The task is to find the pressure that brings the volume per atom of MnNiSb (half-Heusler) to 14.53 Å³ within 0.09 Å³. I use PBEsol in Quantum ESPRESSO 7.5 for each run. I can only carry out calculations at 0, 5, 10, 15 and 20 GPa and at no other setting.

My first calculation is at 5 GPa, and the result is 15.84 Å³. So far the value is too high. From physics, pressure lowers the volume per atom. I therefore continue with 15 GPa, and the result is 14.95 Å³. The straight line through the last two runs crosses the target at about 19.7 GPa. I therefore calculate at 20 GPa, the nearest setting, which yields 14.59 Å³. With this I have met the target of 14.53 Å³ after three runs.